Which of these 12 crystals of three elements has a formation energy of -3.1521 eV/atom, within 0.1000 eV/atom? To find out, we calculate the formation energy candidate by candidate, with r2SCAN in VASP 6.6.1. Before starting, it helps to recall the mean nearest-neighbour distance of the candidates, known from earlier calculations:

```
candidate,structure,mean nearest-neighbour distance (Å)
Mg2TiO4,I-42d,1.867
Zr4CN3,C2/m,2.296
MgGeN2,P3m1,1.874
CdPb3Se4,C2/m,2.944
NbVO4,P-42_1m,1.962
La3LuO6,Pm,2.314
YAlPt,P-62m,2.763
AgAuPt,C2/c,2.816
Rb2SiF6,Fm-3m,1.989
NaTlO2,R-3m,2.342
BaCuSb,P6_3/mmc,2.962
Pb4CCl4,I4/mmm,2.826
```

Earlier results for crystals of three elements show that those with a larger mean nearest-neighbour distance mostly have a higher formation energy. We use this to guide the choice of candidates.

We start the search with BaCuSb and obtain -0.8442 eV/atom. The result is above the target. We therefore choose a candidate with a smaller mean nearest-neighbour distance, namely Zr4CN3 at 2.296 Å, and obtain -1.8004 eV/atom. Since the value is too high, the next candidate should have a smaller mean nearest-neighbour distance. We take MgGeN2, with 1.874 Å, which gives -0.5523 eV/atom. This result for MgGeN2 lies further from the target, which the rule of thumb did not predict. So the mean nearest-neighbour distance is only part of the picture, and we carry on. Since the value is too high, the next candidate should have a smaller mean nearest-neighbour distance. We take Mg2TiO4, with 1.867 Å, which gives -3.1029 eV/atom. Since this falls within the tolerance, this crystal is the answer, found after four runs.